The mean nearest-neighbour distance of LiMg (CsCl type) as a function of pressure

The question is this. At which pressure does the mean nearest-neighbour distance of LiMg (CsCl type) reach 2.76 Å, within 0.01 Å? We answer it with calculations using MEAM in LAMMPS 22 Jul 2025. The available settings are limited to 0, 1.5, 3 and 6 GPa. Other settings cannot be computed.

Our first run is at 0 GPa. It yields 2.95 Å. Here the result is too high. Since pressure usually brings the atoms closer together, we can tell where to look rather than guess. The next run uses 1.5 GPa, and it yields 2.89 Å. Following the straight line through the last two runs leads to about 4.8 GPa. So the next run is at 6 GPa, which yields 2.76 Å. We are now within the tolerance, and the search is complete.